# Finding the pressure that gives Pd3Ir (P-6m2) a chosen mean nearest-neighbour distance

The aim is to find the pressure at which Pd3Ir (P-6m2) has a mean nearest-neighbour distance of 2.6926 Å, within 0.0008 Å. Each run is an LDA calculation in Quantum ESPRESSO. Runs can only be done at 0, 2, 4 and 6 GPa.

Starting at 0 GPa, the calculation gives 2.6980 Å.

So far the result is too high. It is known that pressure usually brings the atoms closer together. This points to 2 GPa as the next setting, which gives 2.6922 Å. This is within the tolerance. The search is complete.